The task is to find which of 8 point defects in crystals that contain sulfur has a change in volume per atom of 1.036 %, within 0.100 %. Single-candidate runs with PBEsol in the unnamed plane-wave code are used. Earlier calculations give the following values of the distance to the site's neighbours for the candidates.

```
candidate   crystal structure                      defect  mean distance to neighbours (Å)
Cu3AsS4                Pmn2_1   N-doped, cell of 32 atoms                             1.92
GaCdSbS                   R3m  Hg-doped, cell of 28 atoms                             2.68
Cd3Ni3S4                   Pm                     12.5% P                             2.10
Ge3TeSeS                 P3m1  Cu-doped, cell of 24 atoms                             2.28
BeCd5Se3S3               P3m1  Cl-doped, cell of 48 atoms                             2.72
TiS2                    Fd-3m   P-doped, cell of 48 atoms                             2.44
CdCuAgSiS4                I-4  Tl-doped, cell of 32 atoms                             2.73
Cu2SiS3                Cmc2_1  Cd-doped, cell of 36 atoms                             2.50
```

Earlier results for point defects in crystals that contain sulfur show that those with a larger distance to the site's neighbours mostly have a larger change in volume per atom. This guides the choice of candidates.

First, P-doped TiS2 is calculated, giving −0.047 %. This is too low, so a crystal with a larger distance to the site's neighbours is next: Hg-doped GaCdSbS, with a distance to the site's neighbours of 2.68 Å. It gives 1.021 %. This crystal satisfies the tolerance for the target value 1.036 %, which ends the search after two runs.